Finding the pressure that gives Pd2PbO3 (Cmmm) a set lattice parameter b

Goal: a lattice parameter b of 12.1776 Å ± 0.0100 Å for Pd2PbO3 (Cmmm), by varying the pressure. Calculations: r2SCAN, VASP. Runs can be made at 0, 4, 8 and 12 GPa only.

The run at 0 GPa comes out at 12.4010 Å.

Because pressure usually shortens the lattice parameters, a value that is too high calls for 8 GPa. Result: 12.2196 Å.

The trend is right but too small, so 12 GPa follows and gives 12.1513 Å.

The search ends without a match. The results for 8 GPa and 12 GPa enclose 12.1776 Å, yet both miss the tolerance, 12 GPa being closer with 12.1513 Å. A straight line gives about 10.5 GPa.